Search among crystals of space group Fm-3m that contain chlorine for a crystal with a given band gap

Among 10 crystals of space group Fm-3m that contain chlorine, a crystal with a band gap of 6.4 eV, within 0.1 eV, was sought. Candidates were calculated one after another using PBE0 in VASP. Before these calculations, the structures had been relaxed with PBEsol. Each candidate is listed below with its mean atomic mass, which was known before the search.

<table>
<tr><th>candidate</th><th>mean atomic mass (u)</th></tr>
<tr><td>Li6MgCl8</td><td>23</td></tr>
<tr><td>Li6CdCl8</td><td>29</td></tr>
<tr><td>Cs2InAgCl6</td><td>70</td></tr>
<tr><td>K2TiCl6</td><td>38</td></tr>
<tr><td>Cs2ScAgCl6</td><td>63</td></tr>
<tr><td>K2SnCl6</td><td>46</td></tr>
<tr><td>Cs2PtCl6</td><td>75</td></tr>
<tr><td>Cs2AgBiCl6</td><td>80</td></tr>
<tr><td>Cs2AlAgCl6</td><td>61</td></tr>
<tr><td>Cs2TiCl6</td><td>58</td></tr>
</table>

Candidates were picked using a trend seen in earlier results for crystals of space group Fm-3m that contain chlorine, where those with a higher mean atomic mass mostly showed a smaller band gap.

Li6MgCl8 was calculated first and gave 8.3 eV. Being too high, the value called for a crystal with a higher mean atomic mass. K2SnCl6, at 46 u, was chosen and gave 4.5 eV. The last two results, joined by a straight line, suggested a mean atomic mass of about 34 u. The next run was therefore for K2TiCl6, at 38 u, and gave 4.2 eV. With K2TiCl6, the value went the wrong way despite the rule of thumb, so mean atomic mass was not the only factor. The search was continued. To bring the value up toward the target, Li6CdCl8 was taken next for its lower mean atomic mass of 29 u. The result was 6.5 eV. This crystal was within the tolerance of the target, and the search ended after four runs.